For MgCdS2 (P3m1), the share of S replaced by Se is to be found at which the volume per atom equals 23.734 Å³ within 0.200 Å³. Runs are made with PET-OMAD-S in UPET. Runs are limited to the following settings: 0, 25, 50, 75 and 100 %.

A first calculation is made at 50 %, with the result 25.330 Å³. The value is above the target, and the direction of change is not yet known, so 75 % is tried next. It gives 26.244 Å³. The last two runs, joined by a straight line, put the target at roughly 6 %. The run is made at 0 %, the nearest available setting, and gives 23.640 Å³. The target of 23.734 Å³ is thus reached within the tolerance, and the search ends here.